**The maximum zone-centre phonon frequency without LO shift across crystals of space group Cm and a match to the target**

The question was which of these 12 crystals of space group Cm reaches a maximum zone-centre phonon frequency without LO shift of 982.5 cm⁻¹, give or take 30.0 cm⁻¹. I worked through them one by one with SevenNet-l3i5 in SevenNet. Here is the mean nearest-neighbour distance for each candidate, taken from earlier calculations:

| candidate | mean nearest-neighbour distance (Å) |
|---|---|
| Sc3InO6 | 2.063 |
| Al3Ga2CuO8 | 1.841 |
| HfIn2SiO7 | 1.847 |
| Sc2SiSnO7 | 1.836 |
| FeCo2Pt | 2.422 |
| LaYSc2O6 | 2.113 |
| ZnCdSn2O6 | 2.054 |
| Ga2InAsP2 | 2.432 |
| MgZnHg3Te5 | 2.784 |
| MgZn4CdO6 | 2.012 |
| MgZn2Cd3O6 | 2.072 |
| CoRu3Mo2 | 2.605 |

Among crystals of space group Cm, a larger mean nearest-neighbour distance has mostly gone with a lower maximum zone-centre phonon frequency without LO shift in earlier results. I let that steer which candidate to try.

1. I started with ZnCdSn2O6, whose maximum zone-centre phonon frequency without LO shift came out at 622.2 cm⁻¹.
2. Too low. Next I took Sc2SiSnO7, whose mean nearest-neighbour distance is smaller (1.836 Å), and got 1026.3 cm⁻¹.
3. A linear estimate from the two latest results gives a mean nearest-neighbour distance near 1.860 Å. I picked HfIn2SiO7, whose mean nearest-neighbour distance of 1.847 Å is closest, and found 992.5 cm⁻¹.

The calculation for HfIn2SiO7 gives 992.5 cm⁻¹, which meets the target. That was after three runs.